Which of 13 crystals that contain zirconium has an effective hole mass of 1.3 mₑ, within 0.1 mₑ? We calculate the effective hole mass for one candidate at a time with optB88-vdW in SIESTA 5.4.2. The structures were relaxed beforehand with PBEsol.

The table below shows the minimum direct gap of each candidate, as found in earlier calculations.

| candidate | structure | minimum direct gap (eV) |
|---|---|---|
| Zr2HfSnO8 | I-42m | 3.8 |
| Zr3HfO8 | P2 | 4.4 |
| ZrSn2PbO6 | Fm-3m | 1.9 |
| BaSrZr2O6 | Amm2 | 3.5 |
| ZrTi2Pb3O9 | P4mm | 2.1 |
| Zr2HfTiO8 | I-42m | 3.6 |
| Sr2ZrPbO6 | Fm-3m | 2.7 |
| Sr2ZrHfO6 | I4/m | 4.0 |
| CaZr3Pb2O9 | P4mm | 3.2 |
| ZrSiC2 | R3m | 1.0 |
| ZrHf2Si3N8 | P1 | 2.7 |
| ZrSn2Pb3O9 | P4mm | 2.4 |
| ZrHf2Pb3O9 | P4mm | 2.7 |

Earlier results on crystals that contain zirconium show minimum direct gap and effective hole mass rising together in most cases. So a larger minimum direct gap points to a larger effective hole mass. The first calculation, for ZrHf2Pb3O9, gives an effective hole mass of 0.6 mₑ. That is too low. So we take a crystal with a larger minimum direct gap: Sr2ZrHfO6, at 4.0 eV. It gives 2.4 mₑ. The last two results, joined by a straight line, point to a minimum direct gap of about 3.2 eV. Nearest among the remaining crystals is CaZr3Pb2O9, with 3.2 eV. Its result is 0.9 mₑ. With a straight line through the last two results, we expect the target near a minimum direct gap of 3.4 eV. We take BaSrZr2O6 (3.5 eV) and get 1.3 mₑ. So this crystal is the one. The search took four runs.